## A crystal with the wanted effective hole mass among crystals of three elements

The target was an effective hole mass of 1.010 mₑ, within 0.060 mₑ. The candidates were 16 crystals of three elements. I calculated one at a time, with HSE06 in the unnamed plane-wave code. The table lists the band gap of every candidate. These values come from earlier calculations.

| candidate | structure | band gap (eV) |
|---|---|---|
| MgBe7C4 | P-43m | 1.7 |
| Mg3BeC2 | Pn-3m | 1.4 |
| Hf2CN4 | P-3m1 | 3.5 |
| CoPtCl6 | R-3 | 2.7 |
| AlGaS5 | I-4 | 2.8 |
| ZrZnN2 | P3m1 | 3.2 |
| LaGaO3 | R-3c | 5.5 |
| GaWS4 | C2/m | 0.5 |
| Al5InP6 | C222 | 2.3 |
| VAg3Te4 | P-43m | 1.4 |
| LuGaO3 | R-3c | 5.6 |
| LuTaO4 | Cmc2_1 | 5.2 |
| Ga6As5N | P31m | 0.5 |
| MnWO4 | P2/c | 3.1 |
| MgCdSe2 | P-4m2 | 2.4 |
| W2SO5 | P4mm | 1.6 |

For crystals of three elements, earlier results show a clear trend. A larger band gap usually means a larger effective hole mass. So I picked candidates with that in mind. LuTaO4 came first, with a result of 1.873 mₑ. That is too high, so I picked a crystal with a smaller band gap: AlGaS5, at 2.8 eV. It gave 0.918 mₑ. The last two results, on a straight line, call for a band gap near 3.0 eV. Among the remaining crystals, MnWO4 is closest with 3.1 eV. Its result was 1.026 mₑ. That matches 1.010 mₑ within the tolerance. This is the one. It took three runs.